At what biaxial strain in the (100) plane does the density of Zr2Ni (I4/mcm) reach 7.56 g/cm³ within 0.01 g/cm³? Runs with EAM in LAMMPS settle this. Calculations are available only at -1.5, 0, +1.5 and +3 %, so the answer must be chosen from these settings.

The first run, at 0 %, gives 7.51 g/cm³. The value so far is too low. Since stretching a crystal usually lowers its density, the next run uses -1.5 %, which gives 7.56 g/cm³. This agrees with the target of 7.56 g/cm³ within the tolerance, so the search ends after two runs.